**Mg2Cd3Te5 (R3m): band gap against biaxial strain in the (0001) plane**

At which biaxial strain in the (0001) plane does the band gap of Mg2Cd3Te5 (R3m) reach 0.79 eV, within 0.01 eV? Calculations with LDA in CP2K 2026.2 answer this. All structures had been relaxed with r2SCAN first. That is a different method from the one used here. We can run the calculation at 0, +0.8, +1.6 and +2.4 % only.

At 0 %, the first run gives 0.92 eV.

The first run sat at an end of the range. Its value was too high. So only the settings on one side are left. We try +0.8 % next and get 0.91 eV.

The direction was right, but the step was too short. So we go on to +2.4 %. The result is 0.79 eV.

This meets the target. At +2.4 % the value is 0.79 eV.